I searched 10 crystals that contain mercury for a density of 7.7 g/cm³, allowing 0.1 g/cm³. The calculations were made with PET-MAD-S 1.6 in UPET, one candidate after another. Below is the mean atomic mass of every candidate, which did not need to be calculated:

| candidate | mean atomic mass (u) |
|---|---|
| HgSnBi2 (R3m) | 184 |
| GaHg (P2_13) | 135 |
| Zn3HgTeSe3 (Cm) | 95 |
| La4ZnHgSe8 (I-4) | 104 |
| HgCdTe2 (R-3m) | 142 |
| Hg5Te2Se2S (R3m) | 145 |
| ZnHg3Se2S2 (I4/mmm) | 111 |
| HgTe (P6_3/mmc) | 164 |
| HgPbS2 (P-4m2) | 118 |
| ZnHgSi2B4C2 (Pm) | 39 |

Among crystals that contain mercury, a higher mean atomic mass has mostly gone together with a higher density in earlier results, and this guided the search.

For La4ZnHgSe8, the first candidate, the result was 5.4 g/cm³. As the value was too low, I moved to HgTe, whose mean atomic mass of 164 u is higher. It gave 7.7 g/cm³. The search can stop here, as this crystal matches the target value, 7.7 g/cm³.